On the choice of biaxial strain in the (001) plane for a specified density in Ti2SnPb3O9 (Pm)

Calculations with LAK, carried out in VASP, are used to find the biaxial strain in the (001) plane at which Ti2SnPb3O9 (Pm) has a density of 7.95 g/cm³, to within 0.01 g/cm³. At settings other than 0, +0.75, +1.5 and +2.25 %, no runs could be done.

The search begins at 0 %, where the result is 8.05 g/cm³. It is known that stretching a crystal usually lowers its density. With the current value too high, the search therefore moves to +0.75 %, where the result is 7.95 g/cm³. This result is close enough to the target of 7.95 g/cm³, so the search stops here, after two runs in total.